The question is at which biaxial strain in the (100) plane the in-plane stress of HfPtSe4 (P2/m) reaches −1.76 GPa, within 0.20 GPa. Calculations with PBE+D3(BJ) in VASP answer it. Calculations are available only at -2, -1, +1 and +2 %, so the answer must be chosen from these settings.

At −1 %, the starting point, the result is −1.10 GPa. Because more stretching needs more tensile stress, a value that is too high calls for a move to −2 %. That setting gives −2.25 GPa. The search ends without a match. Neighbouring settings −2 % and −1 % give results on either side of −1.76 GPa, neither within the tolerance. Of the two, −2 % comes closest with −2.25 GPa. Interpolating linearly between them gives about −1.6 % for the target.